### Finding the biaxial strain in the (100) plane that gives Si2GeN4 (Pm) the wanted band gap

Using vdW-DF2 in SIESTA, we look for the biaxial strain in the (100) plane at which the band gap of Si2GeN4 (Pm) equals 3.57 eV to within 0.02 eV. Before the calculations, all structures were relaxed with a different method, PBEsol. Keep in mind that calculations are available only at -1, -0.5, 0, +0.5 and +1 %, so the answer has to be one of these settings.

At 0 %, the first calculation yields 3.75 eV. The value is above the target. With only one point we cannot yet tell the direction, so we try -0.5 %, which gives 3.83 eV. The linear estimate through the last two runs is about +1.12 %. At +1 %, the nearest setting available, the result is 3.57 eV. This meets the target of 3.57 eV within the tolerance, so no further runs are needed.